# Selecting one of the films that contain mercury by surface energy

This section searches 12 films that contain mercury for one with a surface energy of 0.203 J/m² within 0.008 J/m². Each candidate's surface energy is calculated in turn with PBEsol, using GPAW.

The candidates and their mean nearest-neighbour distance, as obtained in earlier calculations, are tabulated below.

```
candidate	crystal structure	film	mean nearest-neighbour distance (Å)
HgSe(11-20)	wurtzite	4.3 Å	2.554
HgSnN2(11-20)	P3m1	7.1 Å	2.073
Zn2CdHgS4(010)	Cm	5.9 Å	2.324
CdHg2Te3(010)	Imm2	20.7 Å	2.789
HgZnTe2(11-20)	R3m	8.9 Å	2.640
Cd2HgTe2S(010)	Imm2	8.9 Å	2.633
CdHgSeS(11-20)	R3m	8.5 Å	2.516
ZnHgTeSe(11-20)	P3m1	6.5 Å	2.497
CdHgTeS(11-20)	P3m1	4.4 Å	2.525
MnHgTeSe(11-20)	P3m1	4.4 Å	2.522
Hg2SeS(11-20)	P3m1	8.5 Å	2.525
HgTe(11-20)	wurtzite	11.5 Å	2.774
```

Earlier results for films that contain mercury show that those with a larger mean nearest-neighbour distance mostly have a lower surface energy, and this guides the choice of candidates.

The first candidate is HgSnN2(11-20), whose surface energy comes out at 0.823 J/m².

Since the result is above the target, HgTe(11-20) is chosen next for its larger mean nearest-neighbour distance of 2.774 Å. Its result is 0.155 J/m².

With the value below the target, a candidate with a smaller mean nearest-neighbour distance is needed, and Cd2HgTe2S(010) (2.633 Å) gives 0.236 J/m².

Drawing a straight line through the two latest results gives a mean nearest-neighbour distance of about 2.690 Å. HgZnTe2(11-20), with 2.640 Å, is the nearest of those remaining and gives 0.217 J/m².

No crystal meeting the requirement was identified. The results gathered so far, together with the selection rule, indicate a mean nearest-neighbour distance in the range 2.640 Å to 2.774 Å. There is no untried candidate in that range. Of the crystals examined, HgZnTe2(11-20) came nearest, at 0.217 J/m².